# Picking one of the crystals of space group C2 that contain oxygen by its maximum zone-centre phonon frequency without LO shift

We search 9 crystals of space group C2 that contain oxygen for one with a maximum zone-centre phonon frequency without LO shift of 933.39 cm⁻¹, give or take 9.00 cm⁻¹, running PBEsol in VASP 6.6.1 for one candidate at a time. For each candidate, the mean nearest-neighbour distance is already known from earlier calculations. The table collects these values.

```
candidate  mean nearest-neighbour distance (Å)
B3BiO6                                  1.4516
Si3GeO8                                 1.6334
Si2GeSnO8                               1.6681
HfSi2O6                                 1.6588
Zr2HfO6                                 1.9453
HfZnSi2O7                               1.7048
Li4YTaO6                                2.0436
TiGe2O6                                 1.7541
SiGe2SnO8                               1.7191
```

For crystals of space group C2 that contain oxygen, earlier results link a larger mean nearest-neighbour distance to a lower maximum zone-centre phonon frequency without LO shift in most cases. That guides which candidate comes next. The calculation for HfSi2O6, our first pick, gives 1080.73 cm⁻¹. The result lies above the target. Next is TiGe2O6, whose mean nearest-neighbour distance is larger (1.7541 Å), and it yields 944.45 cm⁻¹. Too high. We pick Zr2HfO6 with a larger mean nearest-neighbour distance of 1.9453 Å and obtain 938.67 cm⁻¹. This crystal fits 933.39 cm⁻¹, so the search closes after three runs.